Among 10 crystals of three elements, one with a band gap of 5.8 eV ± 0.1 eV is to be found. PBEsol calculations in GPAW 26.7.0 are made for one candidate at a time. Prior to these calculations, the structures were relaxed with PBE. For each candidate, the mean atomic mass is known beforehand. These values are listed here.

| candidate | mean atomic mass (u) |
|---|---|
| SiSeS (I2_12_12_1) | 46.4 |
| CsFe2Se3 (Cmcm) | 80.3 |
| Si3Ge2Sn (P3m1) | 58.0 |
| SiCO4 (F-43m) | 17.3 |
| GaIn2N3 (I-4m2) | 56.9 |
| ZnIn2O4 (spinel) | 51.3 |
| AuPdSn8 (C222) | 125.3 |
| BaCdO2 (P4/mmm) | 70.4 |
| LiNbO3 (C2/m) | 29.6 |
| Cs3As5O9 (P31m) | 54.0 |

Among crystals of three elements, a higher mean atomic mass has mostly been found together with a smaller band gap in earlier results. The choice of the next candidate was guided by this.

For AuPdSn8, the first candidate, a band gap of 0.0 eV is calculated. Too low a value is found, so the search moves to a lower mean atomic mass. For SiSeS, with 46.4 u, 2.4 eV is obtained. The result is below the target. SiCO4, whose mean atomic mass is lower (17.3 u), is calculated next, and 5.8 eV is obtained. This crystal is therefore the one that was sought, and the search ends after three runs.